A value of the strain along [100] under uniaxial stress is looked for at which the density of Ni2Cu3 (C2/m) lies within 0.006 g/cm³ of 9.522 g/cm³. The calculations are done in VASP with PBEsol. It should be kept in mind that runs are possible at -3, -2, -1 and 0 % and at no other settings.

A value of 9.395 g/cm³ is found in the first run, which is made at 0 %. A value that is too low has been obtained. As stretching a crystal usually lowers its density, the next run is made at -1 %. This run yields 9.438 g/cm³. A linear estimate from the last two runs puts the target at about -3.0 %. Since the nearest setting that can be used is -3 %, the next run is made there. It gives 9.520 g/cm³. The result is close enough to the target, 9.522 g/cm³, and no further runs are needed. In total, three runs were made.